Biaxial strain in the (001) plane needed for a given mean nearest-neighbour distance in Fe (bcc)

Target for Fe (bcc): mean nearest-neighbour distance of 2.454 Å, tolerance 0.002 Å. The setting varied is biaxial strain in the (001) plane. Calculations use SevenNet-l3i5 in SevenNet 0.13.0. The available settings are -3, -1.5, 0, +1.5 and +3 %, and no others can be run.

First run at 0 % gives 2.462 Å. As stretching a crystal usually moves its atoms apart, a value that is too high calls for a step toward −3 %. That run gives 2.447 Å. A straight line through the last two runs reaches the target near −1.6 %. Nearest available setting −1.5 % gives 2.454 Å. Close enough to the target of 2.454 Å. Search finished.